For ZnCdTe2 (R3m), the biaxial strain in the (0001) plane that gives a density of 6.086 g/cm³ within 0.009 g/cm³ is determined with LDA, using the unnamed code. The available settings are limited to -2.25, -1.5, -0.75 and 0 %.

The initial calculation is performed at -1.5 % and yields 6.138 g/cm³. Because stretching a crystal usually lowers its density, and the value so far is too high, the search was moved to -0.75 %. A value of 6.080 g/cm³ was found. The result is close enough to 6.086 g/cm³, so the search is ended. In total, two runs were made. Exactly 6.086 g/cm³ is estimated, by interpolation, to be reached at about -0.828 %.